**Rb2IBrO6 (R3m): locating a target volume per atom as a function of biaxial strain in the (10-10) plane**

The biaxial strain in the (10-10) plane at which the volume per atom of Rb2IBrO6 (R3m) reaches 18.72 Å³, within 0.02 Å³, is determined from PET-OMat-S+D3(BJ) calculations performed with UPET. Calculations were restricted to 0, +0.5, +1 and +1.5 %.

At 0 %, a value of 18.60 Å³ is obtained.

+1 % was tried next, because the value so far was too low and stretching a crystal usually gives it more volume. It gave 18.85 Å³.

The target is estimated at roughly +0.48 % by a straight line through the last two points. The calculation is performed at the nearest available setting, +0.5 %, giving 18.72 Å³.

With this value, the target of 18.72 Å³ is reached within the tolerance after three runs, and the search was stopped.